Tuning the uniaxial stress of GeSeS (P3m1) by strain along [11-20] under uniaxial stress

At what strain along [11-20] under uniaxial stress is the uniaxial stress of GeSeS (P3m1) equal to −2.24 GPa, within 0.20 GPa? LDA calculations in CP2K 2026.2 give the answer. The available settings are -2, -1, +1 and +2 %, and no others can be run.

At −1 % the result is −1.10 GPa.

So far the result is too high. Because more stretching needs more tensile stress, the search moves to −2 %, which gives −2.33 GPa.

Close enough to the target. Search finished after two runs.